Calculations with PET-OMat-S+D3(BJ) in UPET were performed for one candidate at a time, to identify which of 10 aluminium vacancies has a defect formation energy of 3.09 eV within 0.30 eV.

For each candidate, the outward shift of the neighbours is available from earlier calculations and is given in the following table.

```
candidate  crystal structure                                               defect  mean outward shift of neighbours (Å)
Al3GaO6                   R3           Al vacancy (site 3 of 3), cell of 69 atoms                                  0.15
Al2GaP3                   Cm           Al vacancy (site 4 of 4), cell of 23 atoms                                  0.23
AlGa3As3P                 Pm                         Al vacancy, cell of 31 atoms                                 -0.29
Al4AsP3                   Cm           Al vacancy (site 2 of 4), cell of 31 atoms                                 -0.14
GaAlP2                   R3m                         Al vacancy, cell of 27 atoms                                 -0.07
AlIn3P4                 Pmm2                         Al vacancy, cell of 31 atoms                                 -0.29
Ga3AlN4                   Cm           Al vacancy (site 1 of 2), cell of 31 atoms                                  0.23
AlGa5As6                P3m1                         Al vacancy, cell of 47 atoms                                 -0.21
Al3As2P                 P3m1  Al vacancy (next to 3 As and 1 P), cell of 23 atoms                                 -0.13
Al4SeS3                 P3m1           Al vacancy (site 3 of 4), cell of 31 atoms                                 -0.65
```

For aluminium vacancies, earlier results indicate that the defect formation energy tends to be higher when the outward shift of the neighbours is larger. This was used to select the next candidate.

For the Al vacancy in Al2GaP3, the first candidate, the calculated defect formation energy is 3.93 eV. This is above the target, so a crystal with a smaller outward shift of the neighbours was chosen next: the Al vacancy in GaAlP2, whose outward shift of the neighbours is -0.07 Å. It gives 2.96 eV. With this result within the tolerance, the search is complete. It required two runs.